## Search among crystals of space group Pmm2 for a chosen formation energy

This section describes a search among 13 crystals of space group Pmm2 for a formation energy of -0.612 eV/atom, within a tolerance of 0.070 eV/atom. Each candidate was calculated in turn with PBEsol as implemented in VASP 6.6.1. Below, the candidates are listed together with their mean nearest-neighbour distance from earlier calculations.

| candidate | mean nearest-neighbour distance (Å) |
|---|---|
| K2Ga2TeSO2 | 2.2302 |
| Al3InSb2As2 | 2.5592 |
| GaInBiAs | 2.6122 |
| ZnBeCd2Se4 | 2.3927 |
| SrZr2PbO6 | 2.1454 |
| In2B2Sb3As | 2.4009 |
| HfTa2MoC4 | 2.2109 |
| Ge2SnAs | 2.7570 |
| AlCd3Pt3As | 2.7008 |
| Ga3InSbAs2P | 2.4453 |
| Hf2TiCrN4 | 2.1213 |
| MgCuPI | 2.4156 |
| Cd3HgSe2S2 | 2.5737 |

For crystals of space group Pmm2, earlier results indicate that the formation energy is mostly higher where the mean nearest-neighbour distance is larger. The choice of candidates follows this trend.

For the first candidate, GaInBiAs, the calculation yields a formation energy of -0.038 eV/atom. Too high a value calls for a smaller mean nearest-neighbour distance. The next candidate is MgCuPI, at 2.4156 Å, and it gives -0.280 eV/atom. A linear estimate from the last two results places the target near a mean nearest-neighbour distance of 2.1459 Å. The closest remaining candidate is SrZr2PbO6, at 2.1454 Å, which gives -2.971 eV/atom. Fitting a straight line to the last two results gives a mean nearest-neighbour distance of about 2.3823 Å for the target. The next candidate is ZnBeCd2Se4 (2.3927 Å), the nearest one remaining, which gives -0.602 eV/atom. ZnBeCd2Se4 meets the target with -0.602 eV/atom, after four runs.